The question is at which shear strain between [001] and [010] the mean nearest-neighbour distance of ZrTiVSi3 (Amm2) reaches 2.6015 Å, within 0.0004 Å. We answer it with PBEsol calculations in Quantum ESPRESSO. The available runs are at 0, +0.75, +1.5 and +2.25 % only.

Starting from +0.75 %, we obtain 2.6041 Å. That is too high. One run does not tell us which way to go, so we try +1.5 % next and get 2.6017 Å. That lands within the tolerance around the target 2.6015 Å, and we stop.